### A search among crystals that contain germanium for a crystal with a given bulk modulus

This search looks among 15 crystals that contain germanium for one whose bulk modulus is 29 GPa within 6 GPa, calculating candidates one by one with PET-OMat-S+D3(BJ) in UPET. For each candidate, the volume per atom has already been calculated, and these values are collected in the following table.

| candidate | structure | volume per atom (Å³) |
|---|---|---|
| GeSeS | P6_3mc | 21.151 |
| Ru4SiGe3 | R3 | 13.808 |
| Si3Ge6Sn5 | R3m | 26.528 |
| GeSn2Se6 | C2/m | 24.264 |
| Ge2N2O | Cmc2_1 | 13.797 |
| GeSeS | P3m1 | 21.192 |
| Ge3Sn3N8 | R3 | 13.239 |
| SrGaGeH | P3m1 | 18.699 |
| SiGeSn4C4 | I-4 | 16.512 |
| Si3Ge2SnN8 | Pm | 11.942 |
| GeSn3Se4S4 | P3m1 | 23.353 |
| Hf2GeN4 | Imma | 12.247 |
| Si3Ge4Pb | Amm2 | 23.622 |
| SiGeSnN4 | Cm | 10.485 |
| Cs2GePbI6 | Fm-3m | 45.420 |

Among crystals that contain germanium, a larger volume per atom has mostly gone with a lower bulk modulus in earlier results, which helped direct the search. The search starts with SiGeSnN4, for which the bulk modulus is 220 GPa. With the result too high, the search moves to Cs2GePbI6, whose volume per atom of 45.420 Å³ is larger, and obtains 20 GPa. The value falls short of the target, so the next candidate has a smaller volume per atom. This is GeSn2Se6, with 24.264 Å³, and it gives 31 GPa. Its value matches the target of 29 GPa within the tolerance, so this crystal is the one the search was looking for.